Using MACE-MPA-0 in MACE, we calculate the transverse speed of sound of 9 crystals of three elements one at a time until we find one that reaches 4.39 km/s within 0.10 km/s.

As a guide, the following table gives the known mean atomic mass of each candidate.

```
candidate  structure  mean atomic mass (u)
MoSiGe          P4mm                 65.55
TaNb3O8         Pmmm                 48.97
Ge2SiN4       spinel                 32.77
Ga2PdPt5      I4/mmm                152.66
Fe3Ni4Pt      P4/mmm                 74.67
Ga6PN5          P31m                 43.28
WTeO6           P4mm                 50.93
AlCuAg          Imm2                 66.13
BaMg2P2        P-3m1                 49.58
```

For crystals of three elements, earlier results suggest that the mean atomic mass and the transverse speed of sound tend to move in opposite directions: a higher mean atomic mass mostly comes with a lower transverse speed of sound. This helps us choose among the candidates.

For the first candidate, Fe3Ni4Pt, the transverse speed of sound comes to 2.92 km/s.

As the last result is too low, we pick Ge2SiN4, whose mean atomic mass of 32.77 u is lower, and find 5.85 km/s.

If we draw a straight line through the last two results, the target falls at a mean atomic mass of roughly 53.65 u. The closest remaining candidate is WTeO6, at 50.93 u, which yields 4.32 km/s.

This crystal thus meets the target of 4.39 km/s within the tolerance, and the search is complete after three runs.